The question is which of 13 crystals that contain magnesium has a band gap of 1.5 eV, to within 0.2 eV. The band gap is calculated for one candidate at a time with PBEsol in GPAW 26.7.0. The crystal structures had been relaxed beforehand with PBE. Each candidate's mean atomic mass is already on hand and is given in the table below.

<table>
<tr><th>candidate</th><th>structure</th><th>mean atomic mass (u)</th></tr>
<tr><td>MgCd2S3</td><td>P3m1</td><td>58</td></tr>
<tr><td>Ba2MgB6O12</td><td>R-3</td><td>26</td></tr>
<tr><td>Mg2Ni2Sn</td><td>P4/mbm</td><td>57</td></tr>
<tr><td>CsRbMg2Cl6</td><td>P-6m2</td><td>48</td></tr>
<tr><td>MgCdTe2</td><td>P-4m2</td><td>98</td></tr>
<tr><td>MgPtAs2</td><td>R3m</td><td>92</td></tr>
<tr><td>MgCu2SnS4</td><td>I-4</td><td>50</td></tr>
<tr><td>MgZnW2O8</td><td>P2</td><td>49</td></tr>
<tr><td>Mg2NbAlS6</td><td>R3</td><td>36</td></tr>
<tr><td>RbKMg4As2S2</td><td>C222</td><td>44</td></tr>
<tr><td>Mg2GeO4</td><td>P-3m1</td><td>26</td></tr>
<tr><td>MgZn2O3</td><td>Pmm2</td><td>34</td></tr>
<tr><td>MgAu4Sn</td><td>F-43m</td><td>155</td></tr>
</table>

For crystals that contain magnesium, earlier data show a smaller band gap mostly accompanying a higher mean atomic mass. That trend informs which candidate comes next. First up is Mg2GeO4, which gives 3.3 eV. Too high. Moving to a higher mean atomic mass, we try MgCd2S3 (58 u), which gives 1.4 eV. This is the crystal we were looking for, so the search stops here.